This search covers 11 crystals that contain aluminium and looks for a Young's modulus of 133.17 GPa within 10.00 GPa, using MACE-MPA-0 as implemented in MACE for one candidate after another. Before starting, it helps to have the volume per atom of each candidate at hand. These values come from earlier calculations:

| candidate | structure | volume per atom (Å³) |
|---|---|---|
| AlGaInP3 | Imm2 | 22.654 |
| Al2Ga3Fe5 | C2/m | 12.698 |
| Al4Pt3Rh | R3 | 14.489 |
| AlInCu2S4 | P-3m1 | 20.956 |
| KTi2AlO6 | Amm2 | 16.775 |
| Al2FeCo | Heusler | 11.606 |
| AlCoAg | I4mm | 14.052 |
| Sc3Al2InN6 | C2/m | 10.899 |
| LaYAl2O6 | R-3 | 10.795 |
| Li2AlInTe4 | I-4 | 31.956 |
| Mn6AlAuC2 | P4/mmm | 11.913 |

Among crystals that contain aluminium, a larger volume per atom mostly goes with a lower Young's modulus, according to earlier results. This tells us where to look first.

First up is Li2AlInTe4, with a result of 32.60 GPa. Since we fell short, we look for a smaller volume per atom. AlGaInP3, at 22.654 Å³, gives 102.61 GPa. From the two latest results, a straight line gives a volume per atom of roughly 18.594 Å³. Among those left, KTi2AlO6 is nearest with 16.775 Å³, and its result is 89.77 GPa. This goes against our rule of thumb: KTi2AlO6 took us away from the target. So the volume per atom is only a rough guide, and the search goes on. Since we fell short, we look for a smaller volume per atom. AlCoAg, at 14.052 Å³, gives 134.17 GPa. That meets the target of 133.17 GPa within the tolerance, and the search stops here.